Runs with PBE in VASP are used to determine the biaxial strain in the (010) plane at which Y6TaNbO14 (C2/m) has a strain normal to the plane of 1.38 %, within 0.10 %. Calculations are available only at -1.5, -0.75, +0.75 and +1.5 %.

The initial calculation, at -0.75 %, returns 0.64 %. At this stage the result is too low. It is known that a crystal that is stretched in a plane usually gets thinner across it, so the search moved to -1.5 %, which gave 1.32 %. This meets the target within the tolerance, so the search is complete after two runs.